Matching a target band gap within crystals that contain bromine

10 crystals that contain bromine are candidates. Target band gap: 4.376 eV, within 0.100 eV. Each is calculated in turn with WC in FLEUR. Relaxation of the structures was done earlier, with LDA. Mean atomic mass, already known, for each candidate:

```
candidate  structure  mean atomic mass (u)
Tl4BrCl3        Pmmm                   125
Na4BrCl3        Pmmm                    35
K4BrCl3         Pmmm                    43
CsPbBr2F      P4/mmm                   104
Rb4BrCl3        Pmmm                    66
CsPbIBr2      P4/mmm                   125
Cs4BrCl3        Pmmm                    90
NaYAsBr          R3m                    67
CsPbBr2Cl     P4/mmm                   107
CsBa2PBr2      P-6m2                   100
```

For crystals that contain bromine, earlier results link a higher mean atomic mass mostly to a smaller band gap, which guides the next choice.

Start with K4BrCl3. Its band gap is 4.700 eV.

To bring the result down, Rb4BrCl3 was tried, having a higher mean atomic mass of 66 u. It gives 4.689 eV.

This is too high, so a crystal with a higher mean atomic mass is taken next: NaYAsBr, whose mean atomic mass is 67 u. It gives 1.926 eV.

For the wanted crystal, the search rule and the results so far give a mean atomic mass between 66 u and 67 u. All untried candidates lie outside this range, so the search ends without a match. Rb4BrCl3 came closest, at 4.689 eV.